**Films with (110) faces: search for a given ionisation energy**

To find which of 11 films with (110) faces reaches an ionisation energy of 5.3 eV within 0.1 eV, we ran PBEsol calculations in SIESTA, one candidate at a time. We did not relax the structures again. They had been relaxed earlier with PBE. Each candidate's band gap had been calculated earlier. These values are given below.

| candidate | crystal structure | film | band gap (eV) |
|---|---|---|---|
| MgGeP2(110) | I-42d | 6.2 Å | 0.521 |
| GaP(110) | zinc blende | 7.8 Å | 1.223 |
| CsNaAu2(110) | P4/mmm | 5.6 Å | 0.295 |
| GaAs(110) | zinc blende | 10.2 Å | 0.880 |
| In2Ge2O7(110) | C2/m | 5.3 Å | 1.401 |
| ScAlN2(110) | P4/mmm | 8.7 Å | 1.289 |
| Sc3In2N5(110) | I4/mmm | 9.2 Å | 0.639 |
| Ba3ZnP2S(110) | P4/mmm | 6.6 Å | 0.905 |
| ScN(110) | rock salt | 6.4 Å | 0.900 |
| SiO2(110) | C222_1 | 13.2 Å | 1.389 |
| Al2O3(110) | C2/m | 11.4 Å | 3.159 |

For films with (110) faces, earlier results indicated that the ionisation energy is mostly higher where the band gap is larger. The choice was guided by this.

1. First calculated was Ba3ZnP2S(110), with an ionisation energy of 2.8 eV.
2. The result fell short of the target, so we went to In2Ge2O7(110), whose band gap of 1.401 eV is larger. It gave 7.2 eV.
3. From a linear estimate through the last two results, the target lay near a band gap of 1.187 eV. Of the candidates left, GaP(110) came closest with 1.223 eV. It gave 5.3 eV.

It was within the tolerance, so this crystal was the one sought and the search stopped.